Here we search among 11 crystals with the Heusler structure for a crystal with a Debye temperature of 252.4 K, give or take 10.0 K. Each candidate is calculated separately with r2SCAN in GPAW. Before calculating anything, we collect the known mean atomic mass of every candidate in a table.

| candidate | mean atomic mass (u) |
|---|---|
| NaLi2P | 17 |
| Ca2LiTl | 73 |
| CsNa2Bi | 97 |
| Hf2CoPd | 131 |
| AlRu2Mo | 81 |
| LiCo2Si | 38 |
| LiMgPd2 | 61 |
| Ca2LiIn | 50 |
| Ca2LiGa | 39 |
| ZrAlCu2 | 61 |
| MnCo2Ge | 61 |

A helpful pattern comes from earlier results for crystals with the Heusler structure: when the mean atomic mass is higher, the Debye temperature is mostly lower. We use this to decide where to look. Our first choice is LiMgPd2. Its Debye temperature turns out to be 320.9 K. Since the result is too high, the next candidate should have a higher mean atomic mass. Ca2LiTl, at 73 u, gives 246.2 K. That is close enough to 252.4 K, which makes this crystal the one we wanted. We needed two runs to find it.